Determination of the thickness of a film with (100) faces at which Ca2CuO3 (Immm) attains a prescribed mean nearest-neighbour distance

Calculations with r2SCAN, performed with the unnamed plane-wave code, are used to establish at which thickness of a film with (100) faces the mean nearest-neighbour distance of Ca2CuO3 (Immm) comes to 1.9938 Å within 0.0010 Å. The settings open to calculation are restricted to 4.8, 6.5, 8.1 and 9.7 Å.

A value of 2.0114 Å results from the first run, at 9.7 Å. A value that is too high was obtained in the first run, which used the end point of the range of settings. The remaining settings all lie on one side of it, and 6.5 Å is taken next. It gives 1.9940 Å. Since this falls within the tolerance, the search is complete, two runs having been made.